Finding the biaxial strain in the (001) plane at which W (bcc) reaches a target density

At which biaxial strain in the (001) plane does the density of W (bcc) reach 19.26 g/cm³, within 0.05 g/cm³? This question is answered by calculations with rVV10 in Quantum ESPRESSO. Only the settings -4.5, -3, -1.5 and 0 % can be used in the calculations.

The first run, at 0 %, gives 18.62 g/cm³.
It is known that stretching a crystal usually lowers its density. With the present value too low, the search therefore continues with −3 %, and the result is 19.29 g/cm³.
This result lies within the tolerance of the target, and the search ends here.
Exactly 19.26 g/cm³ would be expected at about −2.87 %, by interpolation between the runs.